Tuning the mean nearest-neighbour distance of Hf2WSiO8 (Pm) by pressure

Target: a mean nearest-neighbour distance of 1.922 Å (within 0.001 Å) for Hf2WSiO8 (Pm). The pressure is varied and each setting is calculated with PET-OMAD-S in UPET. Calculations are available only at 0, 1.5, 3 and 4.5 GPa.

Starting at 0 GPa, the run gives 1.927 Å.

The current result is too high, and pressure usually brings the atoms closer together. The search therefore moves to 1.5 GPa. This gives 1.923 Å.

This is within the tolerance of the target, and the search ends after two runs.